The effective hole mass of crystals with the wurtzite structure: a targeted search

The question is which of 8 crystals with the wurtzite structure has an effective hole mass of 0.25 mₑ, within 0.01 mₑ. We calculate the effective hole mass for one candidate at a time, with PBE+D3(BJ) in GPAW 26.7.0.

Earlier calculations already give the band gap for every candidate. These values are collected in the following table.

```
candidate,band gap (eV)
CdSe,0.635
MgO,3.523
ZnO,0.766
GaAs,0.394
CdTe,0.785
MgTe,2.599
GaN,1.716
GaP,1.363
```

Previous results for crystals with the wurtzite structure suggest a rule we can use here: a larger band gap mostly comes with a larger effective hole mass. We pick candidates accordingly.

1. The first calculation, for CdTe, gives 0.18 mₑ.
2. We are below the target and go to a larger band gap: the calculation for GaP, with a band gap of 1.363 eV, yields 0.25 mₑ.

The search is complete: this is the crystal we were after, found after two runs.